Screening crystals with the cubic perovskite structure for a target density

Calculations with PBE in the unnamed code were run on one candidate at a time to find which of 13 crystals with the cubic perovskite structure had a density of 4.816 g/cm³, within 0.100 g/cm³. Values of mean atomic mass, available in advance for all candidates, are listed here.

```
candidate  mean atomic mass (u)
CaMgSc3                    39.9
LiGeBr3                    63.9
ZnRhSe3                    81.0
KNbO3                      36.0
CsRuSe3                    94.2
TaBeBi3                   163.4
CsBH3                      29.3
ZrPdSe3                    86.9
KMgF3                      24.1
BaTlBr3                   116.3
HfVS3                      65.1
NaHgF3                     56.1
ScSnSe3                    80.1
```

Earlier results for crystals with the cubic perovskite structure showed that those with a higher mean atomic mass mostly had a higher density. This guided the choice of candidates. For the first candidate, CaMgSc3, the calculated density was 2.118 g/cm³. Being too low, the value called for a crystal with a higher mean atomic mass. ZrPdSe3, at 86.9 u, was chosen and gave 5.194 g/cm³. A straight line through the last two results gave about 81.1 u for the mean atomic mass at the target. The candidate left closest to this was ZnRhSe3, at 81.0 u, and it gave 5.717 g/cm³. Against the rule of thumb, the value for ZnRhSe3 lay further from the target, so mean atomic mass was not all that counted. More candidates followed. To bring the value down toward the target, LiGeBr3 was taken next for its lower mean atomic mass of 63.9 u. The result was 3.215 g/cm³. A straight line through the last two results put the target at a mean atomic mass of about 74.8 u. Of the remaining candidates, ScSnSe3 came nearest, with 80.1 u, and it gave 4.839 g/cm³. This crystal was within the tolerance of the target, and the search ended after five runs.